# Finding a target volume per atom among crystals of three elements

Among 10 crystals of three elements, a volume per atom of 8.09 Å³ (tolerance 0.80 Å³) is sought. Each candidate is calculated in turn with r2SCAN using GPAW. Known values of mean atomic mass for the candidates:

| candidate | mean atomic mass (u) |
|---|---|
| SrHg2As2 (P-3m1) | 128 |
| TlPbI3 (cubic perovskite) | 158 |
| SiGeO4 (P-42_1m) | 27 |
| TiTaN2 (P3m1) | 64 |
| LuAl8Cu4 (I4/mmm) | 50 |
| LaAl3Ag2 (P6/mmm) | 73 |
| ZnAuH2 (P4/mmm) | 66 |
| CaZn2O3 (I-4m2) | 36 |
| SrGa2Te4 (Cccm) | 105 |
| Zn2PBr (R-3m) | 60 |

Trend from earlier results, limited to crystals of three elements: higher mean atomic mass, mostly larger volume per atom. Candidates are picked accordingly. The search starts with LaAl3Ag2, which gives 19.84 Å³. To bring the value down, CaZn2O3 is taken next, with a lower mean atomic mass of 36 u. It gives 13.42 Å³. The result exceeds the target. Next is a crystal with a lower mean atomic mass, SiGeO4 (27 u), which gives 8.59 Å³. It matches the target of 8.09 Å³. Search complete after three runs.